We looked for the strain along [0001] under uniaxial stress that brings the band gap of CdTe (wurtzite) to 0.725 eV (tolerance 0.004 eV), calculating with PBEsol in VASP. Only -1, -0.5, 0, +0.5 and +1 % can be used as settings for the runs.

The run at 0 % comes out at 0.684 eV. This falls short of the target. To find the direction, a second run at +0.5 % was needed, and it gives 0.663 eV. Linearly, the target should lie near −0.98 %. The closest setting available is −1 %, and it gives 0.723 eV. That falls within the tolerance, which ends the search after three runs.